## Exercise: the pressure that gives GaB3AsN3 (Cm) a chosen lattice parameter b

Problem: for GaB3AsN3 (Cm), which pressure brings the lattice parameter b to 2.843 Å within 0.001 Å? Each trial is a rev-vdW-DF2 calculation in VASP. Runs are possible only at 0, 2, 3 and 4 GPa.

At 0 GPa, the first run gives 2.851 Å.

So far the result is too high, and pressure usually shortens the lattice parameters. This points to 2 GPa, which gives 2.843 Å. This lies within the tolerance, so the search ends after two runs.